**Which of the crystals of the WC type has the wanted lattice parameter c**

Which of 15 crystals of the WC type has a lattice parameter c of 3.54 Å, within 0.10 Å? We calculate the lattice parameter c for one candidate at a time, using PBEsol in VASP. We already know the mean atomic mass for all candidates. The table shows these values.

| candidate | mean atomic mass (u) |
|---|---|
| YNb | 90.91 |
| GeS | 52.34 |
| PbTe | 167.40 |
| TiTa | 114.41 |
| ZnAg | 86.62 |
| RuMo | 98.51 |
| TiNi | 53.28 |
| BP | 20.89 |
| InP | 72.90 |
| VN | 32.47 |
| GaP | 50.35 |
| AlP | 28.98 |
| LaY | 113.91 |
| FePd | 81.13 |
| MnPd | 80.68 |

I used a trend from earlier results for crystals of the WC type. In these, a higher mean atomic mass mostly comes with a larger lattice parameter c. First we calculate RuMo. It gives 4.40 Å. The result is above the target. The next candidate should have a lower mean atomic mass. We choose TiNi, at 53.28 u. It gives 4.04 Å. That value is too high. We move to a lower mean atomic mass and take VN, whose mean atomic mass is 32.47 u. The result is 2.62 Å. From the last two results, a straight line suggests a mean atomic mass near 45.95 u. We take GaP, whose mean atomic mass is 50.35 u. The result is 3.12 Å. The value is too low, so the next crystal needs a higher mean atomic mass. We try GeS (52.34 u) and get 3.50 Å. It meets the target within the tolerance. The search needed five runs to find this crystal.